At which share of Ca replaced by Ba does CaS (rock salt) reach an entropy at 298 K of 40.4 J/(K·mol of atoms), within 0.6 J/(K·mol of atoms)? PET-OMAD-S calculations in UPET answer this. Runs can be made at 0, 25, 50 and 100 % only.

First, at 0 %, the result is 28.4 J/(K·mol of atoms).

Since the first run, at an end setting, already gave a value that is too low, only one side is left. Next: 50 %, giving 37.8 J/(K·mol of atoms).

Right direction, not far enough, so 100 % is next: 40.4 J/(K·mol of atoms).

This is within the tolerance of the target, so the search ends.